# Al2In (CdI2 type): setting the surface energy by thickness of a film with (10-10) faces

Calculations in SIESTA 5.4.2 with PBEsol are used here. They should find the thickness of a film with (10-10) faces at which Al2In (CdI2 type) reaches a surface energy of 0.56 J/m², within 0.01 J/m². Each run must use one of the listed settings. These are 8, 10.6, 13.3 and 15.9 Å.

First try: 15.9 Å. This gives 0.44 J/m². Because the first run sat at the end of the range and came out too low, only one side can be searched. 10.6 Å is tried next. It yields 0.56 J/m². This is within the tolerance. The search ends.